This search goes through 11 crystals of space group P-4m2 one at a time, calculating the maximum zone-centre phonon frequency without LO shift with GFN1-xTB in tblite, until one reaches 393.1 cm⁻¹ within 20.0 cm⁻¹. Earlier calculations give the following values of mean nearest-neighbour distance for the candidates.

| candidate | mean nearest-neighbour distance (Å) |
|---|---|
| Si2GeC | 2.125 |
| B2AsN | 1.789 |
| Al4AsP3 | 2.396 |
| GaInP2 | 2.462 |
| AlGa7As8 | 2.486 |
| NbSi3C4 | 1.941 |
| In4AsP3 | 2.589 |
| In6SbAs2P3 | 2.612 |
| Ga4AsP3 | 2.450 |
| AlGa2SbP4 | 2.446 |
| Si3Ge4Sn | 2.478 |

The choice is steered by earlier results for crystals of space group P-4m2, in which mean nearest-neighbour distance and maximum zone-centre phonon frequency without LO shift mostly move in opposite directions, a larger mean nearest-neighbour distance going with a lower maximum zone-centre phonon frequency without LO shift.

1. The first candidate is In4AsP3, and its maximum zone-centre phonon frequency without LO shift comes out as 349.0 cm⁻¹.
2. That is too low, so a crystal with a smaller mean nearest-neighbour distance is next: AlGa7As8, whose mean nearest-neighbour distance is 2.486 Å. It gives 334.5 cm⁻¹.
3. Against expectation, AlGa7As8 lands further from the target. Mean nearest-neighbour distance is evidently not the only factor, and the search continues. Since that is too low, Al4AsP3 is run next for its smaller mean nearest-neighbour distance (2.396 Å). It gives 420.5 cm⁻¹.
4. A straight line through the last two results puts the target at a mean nearest-neighbour distance of about 2.425 Å. Of those left, AlGa2SbP4 (2.446 Å) is nearest, and it gives 385.5 cm⁻¹.

That is the one. Four runs in all.